### Biaxial strain in the (010) plane as a control on the band gap of Y2SiGeO7 (Cm)

Using LAK in VASP, we look for the biaxial strain in the (010) plane that brings the band gap of Y2SiGeO7 (Cm) to 4.990 eV, allowing a tolerance of 0.007 eV. Before these calculations, the crystal structures had been relaxed with PBE. Calculations are available only at the following settings: -1.5, -0.75, 0, +0.75 and +1.5 %.

We begin at +1.5 %, where the calculation yields 4.846 eV. A value that is too low at the very end of the range leaves only one direction open. The search accordingly moves to +0.75 %, where the result is 4.933 eV. The last two runs, joined by a straight line, point to roughly +0.26 %. At 0 %, the closest setting available, the value is 4.967 eV. A linear estimate from the last two results places the target near -0.51 %. We therefore run at -0.75 %, the closest available setting, and obtain 4.991 eV. With the result now inside the tolerance, the search ends. It required four runs in all.